# Selection of a crystal with a target formation energy from crystals that contain tantalum

To find which of 12 crystals that contain tantalum has a formation energy of −3.292 eV/atom within 0.100 eV/atom, calculations with PBE in CP2K 2026.2 were carried out candidate by candidate. The following table gives the mean nearest-neighbour distance of the candidates, taken from earlier calculations.

| candidate | mean nearest-neighbour distance (Å) |
|---|---|
| Na2TaNbO6 (P4/mmm) | 2.15 |
| TaGa2Ni (I4/mmm) | 2.69 |
| TaCr2MoCN3 (P3m1) | 2.09 |
| Ta2NbCN2 (P-6m2) | 2.24 |
| Sc6TaNbO14 (C2) | 2.02 |
| TaNb3Bi2As2 (Cm) | 2.69 |
| HfTa5N6 (P-6m2) | 2.21 |
| TaSi2Ge2C (Cm) | 2.10 |
| Ta2Nb3C5 (Amm2) | 2.26 |
| TiTa2MoSi8 (Pmm2) | 2.52 |
| TiTaVMoSi8 (Pmm2) | 2.50 |
| Ta3S4 (C2/m) | 2.48 |

For crystals that contain tantalum, earlier results indicate that the formation energy is mostly higher where the mean nearest-neighbour distance is larger. This was taken into account when the candidates were chosen.

1. The first candidate is TaSi2Ge2C, whose formation energy was calculated as 0.328 eV/atom.
2. Too high a result led to the choice of a crystal with a smaller mean nearest-neighbour distance, namely Sc6TaNbO14 (2.02 Å), which yielded −3.264 eV/atom.

With this, the sought crystal was found after two runs in total.